The search covers 15 crystals that contain magnesium. Target: a band gap of 3.63 eV, within 0.20 eV. Each candidate is calculated in turn, with r2SCAN+D3(BJ)-ATM in the unnamed code. For every candidate, the mean atomic mass is already known:

| candidate | structure | mean atomic mass (u) |
|---|---|---|
| MgCdCl4 | C2/m | 46.42 |
| MgZn3Sn2O8 | R-3m | 41.85 |
| MgTiPt2 | P4/mmm | 115.58 |
| Mg4Se3S | Pm-3m | 45.77 |
| CaMg2ZnCd2Se6 | Cm | 71.06 |
| MgZn4S5 | Imm2 | 44.61 |
| MgS | rock salt | 28.18 |
| MgZn2Cd3O6 | P31m | 49.02 |
| MgGeAs2 | I-42d | 61.69 |
| Mg2Cd2HgTe2Se3 | P1 | 96.61 |
| MgSiO3 | C2/m | 20.08 |
| KMgF3 | cubic perovskite | 24.08 |
| MgO | P4_2/mnm | 20.15 |
| MgZnSe2 | Pmc2_1 | 61.91 |
| Mg2ZnCd2S5 | Imm2 | 49.91 |

Among crystals that contain magnesium, a higher mean atomic mass mostly goes with a smaller band gap. Earlier results show this. The choice of candidate follows it. First up: Mg4Se3S, with a calculated band gap of 2.63 eV. Too low. MgS, with a lower mean atomic mass of 28.18 u, comes next. It yields 3.50 eV. The result matches 3.63 eV. This crystal is the answer.